At which share of Be replaced by Zn does the lattice parameter a of Be4CdAu3 (R3) come to 6.6235 Å, within 0.0100 Å? Calculations with r2SCAN in VASP are used to answer this. Results can be obtained for 0, 6.25, 12.5 and 25 %, and for no setting in between or beyond.

Starting at 12.5 %, the result is 6.6439 Å.

Since the result is too high and the direction of change is unknown from one point, a run at 0 % is added. It yields 6.5936 Å.

The last two runs define a straight line that meets the target at about 7.4 %. Running at the nearest available setting, 6.25 %, gives 6.5947 Å.

The target of 6.6235 Å lies between the results for the neighbouring settings 6.25 % and 12.5 %. Neither result is within the tolerance, so the search ends without a match. The closest is 12.5 % at 6.6439 Å, and linear interpolation places the target near 9.9 %.